## A target formation energy among crystals of space group P4/mmm

The goal is a crystal with a formation energy of -0.5186 eV/atom, within 0.1000 eV/atom. The candidates are 13 crystals of space group P4/mmm. We compute them one after another with PBE in GPAW.

For each candidate, the mean nearest-neighbour distance is known from previous calculations. These values are shown below.

\begin{tabular}{lr}
\hline
candidate & mean nearest-neighbour distance (Å) \\
\hline
TiAl2W & 2.763 \\
ZnSn3O4 & 2.170 \\
SrCuO2 & 2.146 \\
Ce3HfO8 & 2.313 \\
AlGaBi2 & 3.246 \\
Sr2HfTaO6 & 2.215 \\
AlCoCu2 & 2.506 \\
Ca2AgGe & 3.178 \\
Ti2SnPb3O9 & 2.150 \\
TiTaAg2 & 2.855 \\
HfZn5Ni & 2.560 \\
AlCuMo2 & 2.627 \\
HfGa5Co & 2.578 \\
\hline
\end{tabular}

Among crystals of space group P4/mmm, those with a larger mean nearest-neighbour distance mostly have a higher formation energy, according to earlier results. The search uses this trend.

We start with ZnSn3O4, which gives -0.9564 eV/atom. This falls short of the target. The next candidate has a larger mean nearest-neighbour distance. We choose Ce3HfO8, with 2.313 Å, which yields -3.3738 eV/atom. Contrary to the trend, Ce3HfO8 takes us further from the target. This shows that the mean nearest-neighbour distance does not decide everything. We continue. Since the value is below the target, we try Ca2AgGe, with a larger mean nearest-neighbour distance of 3.178 Å. This gives -0.4599 eV/atom. This crystal is therefore the one sought, and the search ends.